Which biaxial strain in the (10-10) plane gives Al2GaInO6 (R3) a minimum direct gap of 3.523 eV, within 0.003 eV? Runs with PBEsol in Quantum ESPRESSO 7.5 settle the question. Calculations are available only at the following settings: -3.6, -2.4, -1.2 and 0 %.

The run at −3.6 % comes first and gives 3.531 eV. A value that is too high at an extreme setting leaves one direction open. The search moves to −1.2 %, which gives 3.468 eV. The target lies between the results at −3.6 % and −1.2 %, so the next run is at −2.4 %. It gives 3.524 eV. The result meets the target of 3.523 eV within the tolerance, so no further run is needed. The search took three runs. Between the runs, an interpolated value of exactly 3.523 eV lies at about −2.38 %.